Which of 14 films with (001) faces that contain molybdenum has a surface energy of 4.275 J/m², within 0.100 J/m²? We calculate the surface energy one candidate at a time with r2SCAN in the unnamed plane-wave code.

Earlier calculations give the mean nearest-neighbour distance of each candidate, as the following table lists.

```
candidate,crystal structure,film,mean nearest-neighbour distance (Å)
W2MoSi6(001),C2/m,13.4 Å,2.54
ZnMoO4(001),P2/c,7.3 Å,1.82
MoPbO4(001),I4_1/a,12.0 Å,1.89
WMoC(001),P2_12_12,12.0 Å,2.08
WMo2Si6(001),C222,19.7 Å,2.52
Ti2MoSi6(001),C222,12.9 Å,2.54
BaMoO4(001),I4_1/a,12.6 Å,1.93
Co2MoB4(001),Immm,6.2 Å,1.93
In2MoO6(001),P4_2/mnm,9.6 Å,1.96
TiMo2Si6(001),C222,19.5 Å,2.50
W4Mo3(001),I4/mmm,11.0 Å,2.67
CoMo2S4(001),C2/m,10.8 Å,2.27
SrMoO4(001),I4_1/a,6.1 Å,1.89
TiAl4Mo(001),C2/m,12.1 Å,2.65
```

Earlier results for films with (001) faces that contain molybdenum show that those with a larger mean nearest-neighbour distance mostly have a higher surface energy. We use this to guide the choice.

First we compute TiMo2Si6(001) and find a surface energy of 2.172 J/m².

Since the value is too low, we choose W4Mo3(001), with a larger mean nearest-neighbour distance of 2.67 Å, and obtain 4.325 J/m².

The answer is W4Mo3(001): its value of 4.325 J/m² meets the target of 4.275 J/m² after two runs.